We look for the biaxial strain in the (001) plane at which ZrPt3Si3Ge (Pm) has an in-plane stress of -3.5 GPa, within 0.5 GPa. All runs use PET-OMAD-S in UPET 0.3.1. Only the settings -2, -1, +1 and +2 % are available for runs.

The first run, at +1 %, gives 2.2 GPa.

It is known that more stretching needs more tensile stress. With the value too high, the next setting is -1 %, and it gives -2.5 GPa.

Right direction, too short a step. We continue to -2 % and get -5.0 GPa.

The search ends without a match. Between the neighbouring settings -2 % and -1 % the result crosses -3.5 GPa, but neither falls within tolerance. -1 % comes closest, with -2.5 GPa, and a straight line between the two gives about -1.4 %.